The aim is to find, among 11 crystals of three elements, a crystal with a longitudinal speed of sound of 7.58 km/s, allowing 0.10 km/s. Calculations with r2SCAN in the unnamed code are done for one candidate after another.

The following table gives the mean atomic mass, already available for all candidates.

<table>
<tr><th>candidate</th><th>mean atomic mass (u)</th></tr>
<tr><td>LiCo2Si (Heusler)</td><td>38</td></tr>
<tr><td>Sc5InN6 (P2/m)</td><td>35</td></tr>
<tr><td>Mo2BAs (P-6m2)</td><td>69</td></tr>
<tr><td>GaIn2As3 (P3m1)</td><td>87</td></tr>
<tr><td>CdSnAs2 (I-42d)</td><td>95</td></tr>
<tr><td>SrWO4 (I4_1/amd)</td><td>56</td></tr>
<tr><td>Pb4SeS3 (Pm-3m)</td><td>125</td></tr>
<tr><td>TaNbW2 (Cmm2)</td><td>160</td></tr>
<tr><td>In2AsP (Pm)</td><td>84</td></tr>
<tr><td>HfGeO4 (P-42_1m)</td><td>53</td></tr>
<tr><td>NbWSi4 (C2/m)</td><td>65</td></tr>
</table>

The choice of candidates is guided by earlier results for crystals of three elements, in which a higher mean atomic mass usually came with a lower longitudinal speed of sound. The search starts with CdSnAs2, whose longitudinal speed of sound is found to be 4.00 km/s. This is too low, so a crystal with a lower mean atomic mass is chosen next: Sc5InN6, with a mean atomic mass of 35 u. It gives 8.97 km/s. A linear estimate from the last two results suggests a mean atomic mass near 52 u. The closest remaining candidate is HfGeO4, with 53 u, which yields 7.03 km/s. As the value is too low, the next candidate should have a lower mean atomic mass. For LiCo2Si, with 38 u, the calculation gives 7.63 km/s. Since this result falls within the tolerance, this is the crystal that was sought, found after four runs.